For ZrBr (R-3m), we look for the biaxial strain in the (0001) plane that gives a mean nearest-neighbour distance of 2.774 Å within 0.001 Å. Each run is a calculation with vdW-DF-cx in SIESTA. The setup permits calculations at 0, +0.8, +1.6 and +2.4 %, and no other values can be chosen.

We begin at 0 % and obtain 2.766 Å.

It is known that stretching a crystal usually moves its atoms apart. With the present value too low, the search therefore continues with +1.6 %, and the result is 2.774 Å.

Since this is within the tolerance, the search is complete.